The biaxial strain in the (001) plane that gives In2Cu2SnSb (P-4m2) a chosen density

For In2Cu2SnSb (P-4m2), the density depends on biaxial strain in the (001) plane. The aim is a value of 7.61 g/cm³, within 0.02 g/cm³. The calculations are done with PBEsol in GPAW. The settings at which a calculation may be performed are restricted to 0, +1.5, +3 and +4.5 %.

The first run is at 0 %. It gives 7.75 g/cm³. So far the result was too high. It is known that stretching a crystal usually lowers its density. That pointed to +1.5 % as the next setting. The run gave 7.60 g/cm³. The value is close enough to the target. No further runs are needed. For exactly 7.61 g/cm³, interpolation between the runs gives about +1.40 %.